One candidate at a time, the maximum atomic spin moment is calculated with PBEsol in FLEUR until one of 11 films with (0001) faces gives 0.68 μB within 0.07 μB. The structures used here were first relaxed with PBE. Density of states near the Fermi level of each candidate, from earlier calculations:

```
candidate     crystal structure                     film  DOS within 0.2 eV of the Fermi level (states/eV per atom)
Co3Ir(0001)            P6_3/mmc                    8.2 Å                                                       1.35
FeCoPt(0001)                  –  12 Å, Pt at the surface                                                       0.76
Co(0001)                    hcp                    6.0 Å                                                       1.21
Co5Ag2(0001)                  –  14 Å, Ag at the surface                                                       0.77
FeCo2(0001)               P-3m1                   18.5 Å                                                       1.22
FeCoPd(0001)                  –  12 Å, Pd at the surface                                                       0.84
Ni(0001)                    hcp                    4.1 Å                                                       1.99
Co3Ir2(0001)                  –  10 Å, Ir at the surface                                                       1.10
Al2Co3(0001)                  –  10 Å, Al at the surface                                                       0.88
Fe4Co(0001)                R-3m                   12.3 Å                                                       0.91
NiPtRh(0001)                  –  14 Å, Ni at the surface                                                       2.01
```

Guide for the search: in films with (0001) faces, earlier results pair a higher density of states near the Fermi level mostly with a smaller maximum atomic spin moment.

First candidate: Co(0001), with a maximum atomic spin moment of 1.80 μB. The result is too high. The next candidate is Ni(0001), with a higher density of states near the Fermi level of 1.99 states/eV per atom. It gives 0.71 μB. That matches the target within tolerance. The search ends with this crystal.